This search covers 11 crystals of space group R-3m that contain silver. It seeks a density of 7.68 g/cm³ (tolerance 0.10 g/cm³) and calculates it with r2SCAN in the unnamed code for one candidate at a time.

Already available for all candidates is the mean atomic mass:

```
candidate  mean atomic mass (u)
AgMo                     101.91
AgSnBi                   145.19
NaAg4Sb2                  99.71
Y4GaAgHg2                116.80
Li2AgGe                   48.59
LiIn2Ag2                  90.46
Cu3AgO2                   55.08
AgAsSe2                   85.18
Ag4PbSb2                 126.03
AlAg                      67.43
Ti3Co4Ag                  60.90
```

Earlier results show a pattern for crystals of space group R-3m that contain silver. Those with a higher mean atomic mass mostly also have a higher density, which guides the next pick.

Calculated first, AgSnBi has a density of 8.19 g/cm³. Too high. Next comes Ag4PbSb2, with a lower mean atomic mass of 126.03 u, giving 9.06 g/cm³. The result for Ag4PbSb2 moved away from the target, against the rule of thumb. Mean atomic mass is not all that counts. The search goes on. Since the value is too high, LiIn2Ag2 follows, its mean atomic mass being lower at 90.46 u. It yields 7.73 g/cm³. This is the crystal that was sought, and the search ends.